The question is at which shear strain between [0001] and [1-100] the mean nearest-neighbour distance of GeSn2Te2Se (P-3m1) reaches 2.98 Å, within 0.01 Å. I answer it with PBE calculations in VASP. My runs are limited to 0, +1.2, +2.4 and +3.6 %.

My first setting was +1.2 %, which gives 3.01 Å. The result lies above the target. To see which way the value moves, I made a second run at 0 %. It comes out at 3.03 Å. The change went the wrong way, so the next setting is +3.6 %, on the opposite side. It yields 2.98 Å. This is close enough to the target of 2.98 Å, and the search ends after three runs.